The question here is at which biaxial strain in the (100) plane the volume per atom of Si2SnO6 (C2) reaches 13.97 Å³, within 0.04 Å³. We'll answer it with PBEsol calculations in VASP 6.6.1. The runs are limited to -2.4, -1.2, 0, +1.2 and +2.4 %, with nothing in between.

First try: +1.2 %, which gives 14.37 Å³. So far the result is too high. The physics helps here: stretching a crystal usually gives it more volume. Following that, we pick -1.2 %, which comes out at 13.95 Å³. This is close enough to 13.97 Å³, within the tolerance, so the search is done after two runs. For the record, interpolation between the runs puts exactly 13.97 Å³ at about -1.09 %.